It was to be found at which pressure the change in volume per atom of Si3Ge (R3m) comes to -4.212 %, within 0.200 %. For this, calculations were run with PET-OMAD-S in UPET 0.3.1. Runs can only be carried out at the following settings: 1, 2, 3 and 4 GPa.

First, a run at 2 GPa was made, giving -2.287 %. Too high a value was obtained, and one run does not show which way to go. A second run at 3 GPa gave -3.326 %. A linear estimate from the last two runs puts the target at about 3.9 GPa, so the nearest setting available, 4 GPa, was used next. It gave -4.305 %. The target of -4.212 % is met within the tolerance, so no further runs were needed.

All runs described above are listed below in the order in which they were made.

```
pressure (GPa)  change in volume (%)
2                             -2.287
3                             -3.326
4                             -4.305
```